Calculations with r2SCAN in VASP are used to find which of 10 bismuth-doped crystals has a change in volume per atom of 1.576 %. Candidates are taken one by one, and a deviation of up to 0.200 % is accepted. Previous calculations provide the distance to the site's neighbours for all candidates:

```json
[
  {"candidate": "HfTa2Nb4N7", "crystal structure": "C2/m", "defect": "Bi-doped, cell of 42 atoms", "mean distance to neighbours (Å)": 2.363},
  {"candidate": "CdPbSe2", "crystal structure": "P6_3mc", "defect": "Bi-doped, cell of 32 atoms", "mean distance to neighbours (Å)": 2.774},
  {"candidate": "Ag3Au3Sn2", "crystal structure": "P-6m2", "defect": "Bi-doped, cell of 24 atoms", "mean distance to neighbours (Å)": 3.086},
  {"candidate": "Hf2CN4", "crystal structure": "P-3m1", "defect": "Bi-doped, cell of 28 atoms", "mean distance to neighbours (Å)": 2.237},
  {"candidate": "Ag2F", "crystal structure": "CdI2 type", "defect": "Bi-doped, cell of 27 atoms", "mean distance to neighbours (Å)": 2.652},
  {"candidate": "Ge3Sn3N8", "crystal structure": "R-3m", "defect": "Bi-doped, cell of 28 atoms", "mean distance to neighbours (Å)": 2.263},
  {"candidate": "Pd2Si", "crystal structure": "antifluorite", "defect": "Bi-doped, cell of 24 atoms", "mean distance to neighbours (Å)": 2.713},
  {"candidate": "ZnCd2HgTe4", "crystal structure": "P3m1", "defect": "Bi-doped, cell of 32 atoms", "mean distance to neighbours (Å)": 2.785},
  {"candidate": "Si3Sn3N8", "crystal structure": "Pm", "defect": "Bi-doped, cell of 28 atoms", "mean distance to neighbours (Å)": 2.194},
  {"candidate": "Sn2PbTeSe2", "crystal structure": "P2_1", "defect": "Bi-doped, cell of 24 atoms", "mean distance to neighbours (Å)": 3.219}
]
```

Among bismuth-doped crystals, a larger distance to the site's neighbours mostly goes with a smaller change in volume per atom, according to earlier results. The search uses this as a guide.

Bi-doped HfTa2Nb4N7 is calculated first. The result is 2.866 %.

That is too high, so the next candidate has a larger distance to the site's neighbours: Bi-doped Ag2F, with 2.652 Å. It gives 3.178 %.

The rule of thumb fails for Bi-doped Ag2F, whose result moved away from the target. The distance to the site's neighbours is only part of the picture. The search goes on. Since the value is too high, Bi-doped Ag3Au3Sn2 is chosen next for its larger distance to the site's neighbours, 3.086 Å. It gives 1.657 %.

This crystal is the one that was looked for, and the search ends after three runs.